## Which of the crystals of space group C2/c reaches a chosen transverse speed of sound

The task is to find, among 9 crystals of space group C2/c, a crystal with a transverse speed of sound of 3.900 km/s within 0.100 km/s. We use PET-OMat-S in UPET 0.3.1 and treat the candidates one by one. The following table gives, for every candidate, the mean nearest-neighbour distance known from earlier calculations.

| candidate | mean nearest-neighbour distance (Å) |
|---|---|
| PtP2 | 2.261 |
| ZnNiSi2O6 | 1.710 |
| Li5HfP3 | 2.525 |
| AgAuPt | 2.833 |
| KFeTe2 | 2.803 |
| RbFeTe2 | 2.842 |
| Ta2VC3 | 2.144 |
| HfTi2N3 | 2.150 |
| CsFeTe2 | 2.881 |

The choice of the next candidate follows a trend seen in earlier results for crystals of space group C2/c: a larger mean nearest-neighbour distance mostly comes with a lower transverse speed of sound. For RbFeTe2, our first candidate, the calculation yields 1.073 km/s. This result is too low, so we turn to a crystal with a smaller mean nearest-neighbour distance: Ta2VC3, whose mean nearest-neighbour distance is 2.144 Å. It gives 3.871 km/s. The crystal therefore satisfies the condition, and the search stops here.